Selection of a crystal by effective electron mass from crystals that contain oxygen

Which of 11 crystals that contain oxygen has an effective electron mass of 0.552 mₑ within 0.030 mₑ is determined by optB88-vdW calculations in VASP 6.6.1, one candidate at a time. The band gap of each candidate is known from earlier calculations:

```
candidate	band gap (eV)
Ba3Sn2O7 (I4/mmm)	1.734
GeCO4 (I-4)	4.135
KLiNb2O6 (R3)	2.771
Ba2ZrTiO6 (P4/mmm)	1.755
ZrO2 (P4_2/nmc)	4.025
Ga2CdO4 (spinel)	1.669
TiO2 (I4_1/amd)	2.040
HfPbO3 (cubic perovskite)	2.458
In2CdO4 (spinel)	0.934
AlGaCu2O4 (P-3m1)	1.346
SrTiO3 (cubic perovskite)	1.831
```

Earlier results for crystals that contain oxygen show that those with a larger band gap mostly have a larger effective electron mass, which guides the choice.

First, Ba2ZrTiO6 is calculated: 0.725 mₑ. To lower the result, AlGaCu2O4 is chosen for its smaller band gap of 1.346 eV. It gives 0.533 mₑ. This crystal satisfies the target within tolerance and is the one sought.